For ZrSnPb2O6 (Pmm2), we want to find the biaxial strain in the (001) plane at which the in-plane stress comes to -2.144 GPa, within 0.200 GPa. We answer this with calculations using PBE in VASP 6.6.1. To answer this, we work with a short list of settings: -1, -0.5, +0.5 and +1 %. No other settings can be used for the runs.

Our first calculation is at +0.5 %, and the result is 1.093 GPa. The value so far is too high. We know that more stretching needs more tensile stress, so the next setting should lie on the side this points to. We try -1 %, which gives -2.058 GPa. This is within the tolerance, so we stop. In total the search needed two runs.